Finding the biaxial strain in the (10-10) plane that gives Pd2Ir2SiGe (P3m1) the wanted density

Using MACE-MPA-0 in MACE 0.3.16, we looked for the biaxial strain in the (10-10) plane at which the density of Pd2Ir2SiGe (P3m1) comes to 12.595 g/cm³, allowing a deviation of 0.010 g/cm³. Calculations are available only at 0, +0.5, +1 and +1.5 %, so the answer is limited to these settings.

The search began at 0 %, where the value is 12.716 g/cm³.

It is known that stretching a crystal usually lowers its density. As the value so far is too high, the search turned to +0.5 %, where the result was 12.653 g/cm³.

By a linear estimate from the last two results the target lies near +0.96 %, so the next run was at +1 %, the closest available, giving 12.589 g/cm³.

The target, 12.595 g/cm³, is thus reached within the tolerance after three runs, and the search ends.